Using the unnamed code at the r2SCAN level, we looked for a crystal among 10 crystals of space group P-3m1 that contain sulfur whose Debye temperature is 246 K, within 7 K, one calculation at a time.

Earlier calculations give the volume per atom of each candidate:

```
candidate  volume per atom (Å³)
K3NaS2O8                  14.45
Cd3SeS2                   21.16
Eu3Te2S                   31.67
Pb3Te2S                   31.90
SnPb2S3                   25.96
MgCdS2                    19.16
Pb3SeS2                   27.56
Sn3SeS2                   25.40
KTiS2                     20.71
Ge3SeS2                   20.46
```

Going by earlier results for crystals of space group P-3m1 that contain sulfur, candidates with a larger volume per atom should mostly have a lower Debye temperature, so the choice is made on that basis.

1. We began with Pb3SeS2, which gives 221 K.
2. That is too low, so next is a crystal with a smaller volume per atom: SnPb2S3, at 25.96 Å³. It gives 247 K.

SnPb2S3 meets the target with 247 K, after two runs.